The task is to find, among 12 crystals of three elements, one with a minimum direct gap of 0.77 eV, to within 0.10 eV. Each candidate is calculated separately with GLLB-SC in GPAW 26.7.0. The crystal structures were relaxed beforehand with PBEsol, a different method from the one used for the values here. The mean atomic mass of each candidate is already known and is listed in the table below.

```
candidate         structure  mean atomic mass (u)
Sc2AlN3               P-3m1                    26
TiPdSi         half-Heusler                    61
CuSbS2                 Pnma                    62
Al2GaP3               I-4m2                    36
Ta3SbO10                 Pm                    59
NaNO3                  R-3c                    17
CaMg2N2               P-3m1                    23
K4BeP2                 R-3m                    32
Sn4TeS7                 R3m                    69
Cd2PI                  P3m1                    96
KBiS2                  R-3m                    78
PbTiO3     cubic perovskite                    61
```

To choose among the candidates, we use what earlier results for crystals of three elements show: a higher mean atomic mass mostly comes with a smaller minimum direct gap.

For KBiS2, the first candidate, the calculated minimum direct gap is 3.16 eV. Since the result lies above the target, we turn to a crystal with a higher mean atomic mass. This is Cd2PI, at 96 u, and it gives 0.79 eV. This crystal meets the target of 0.77 eV, and the search stops after two runs.